The task is to find the biaxial strain in the (001) plane at which Sn2P2O7 (P2_1/c) has a volume per atom of 15.142 Å³, to within 0.020 Å³. The calculations use PBEsol in VASP. Only the following settings are available for runs: -1.5, -1, -0.5 and 0 %.

The first run, at -1 %, gives 14.878 Å³.

Our current result is too low. We know that stretching a crystal usually gives it more volume, and this tells us to move to 0 %. There the value is 15.129 Å³.

This result is close enough to the target of 15.142 Å³, and we stop here after two runs.